Searching crystals that contain indium for a given mean nearest-neighbour distance

The search covers 13 crystals that contain indium, looking for a mean nearest-neighbour distance of 2.624 Å give or take 0.030 Å. Each candidate is calculated in turn, with r2SCAN in VASP 6.6.1.

Each candidate's mean atomic mass is known beforehand. The values are as follows.

<table>
<tr><th>candidate</th><th>mean atomic mass (u)</th></tr>
<tr><td>Ba2In2O5 (Ima2)</td><td>65</td></tr>
<tr><td>Zn2Al3InO8 (Cm)</td><td>32</td></tr>
<tr><td>InCdAgSe3 (Cc)</td><td>95</td></tr>
<tr><td>InCu (P-3m1)</td><td>89</td></tr>
<tr><td>AlIn4SbAs4 (Cm)</td><td>91</td></tr>
<tr><td>Sc2InN3 (P-3m1)</td><td>41</td></tr>
<tr><td>In5AgAu4 (Pm)</td><td>147</td></tr>
<tr><td>In2AsN (Cm)</td><td>80</td></tr>
<tr><td>AlGaIn2AsP3 (Amm2)</td><td>62</td></tr>
<tr><td>Al2InAs2P (I-4m2)</td><td>58</td></tr>
<tr><td>AlIn2AsN2 (Imm2)</td><td>60</td></tr>
<tr><td>Al7InAs8 (P-3m1)</td><td>56</td></tr>
<tr><td>InAu (Pm)</td><td>156</td></tr>
</table>

Earlier results suggest a rule for crystals that contain indium. Those with a higher mean atomic mass mostly show a larger mean nearest-neighbour distance, and the next candidate is picked accordingly.

For InAu, the first candidate, the mean nearest-neighbour distance is 2.798 Å. Too high. The next candidate should have a lower mean atomic mass, so InCdAgSe3 (95 u) is tried. It gives 2.603 Å. This crystal is the one sought. The search is complete after two runs.